**Matching a wanted shear modulus within a set of crystals that contain silicon**

Calculations with PET-OMAD-S in UPET 0.3.1 were made one candidate at a time to find which of 11 crystals that contain silicon had a shear modulus of 45 GPa, with a tolerance of 3 GPa. Values of the volume per atom, known for each candidate from earlier work, are given in the table below.

| candidate | structure | volume per atom (Å³) |
|---|---|---|
| Pd6Si2Ge | P-6 | 14.2 |
| Si14GePb | P-42m | 21.1 |
| BaSi2 | P6/mmm | 24.4 |
| Ti3NbSi4 | Pm | 14.6 |
| Ti3WSi4 | Pm | 14.2 |
| Si5Ge3C2 | I-4m2 | 16.1 |
| TaSi5Ge6 | Pmm2 | 21.9 |
| TiSiSe | P4/nmm | 15.7 |
| Si2Sn3Pb3 | P3m1 | 32.9 |
| SiSn9 | R3m | 33.2 |
| ScNbSi2Te8 | Cm | 27.0 |

For crystals that contain silicon, earlier work had found that the shear modulus tended to be lower when the volume per atom was larger. This served as a guide in choosing candidates.

The first candidate was Si5Ge3C2, whose shear modulus came out at 63 GPa.

As the value was above the target, Si14GePb was calculated next, having a larger volume per atom, 21.1 Å³. It gave 43 GPa.

This crystal was therefore the one sought, and the search ended after two runs.